The aim was a lattice parameter b of 4.47 Å for MnFeH2O4 (Pmc2_1), to within 0.01 Å, by adjusting the pressure. The calculations used SevenNet-0 in SevenNet 0.13.0. Runs are possible at 0, 2, 4 and 6 GPa and at no other settings.

At 0 GPa, the calculation gives 4.57 Å. At this point the result is too high. It is known that pressure usually shortens the lattice parameters, so the search moves to 2 GPa. This gives 4.54 Å.

A straight line through the last two runs reaches the target at about 6.7 GPa. The nearest available setting is 6 GPa, which gave 4.47 Å. This agrees with 4.47 Å within the tolerance, so no further runs are needed.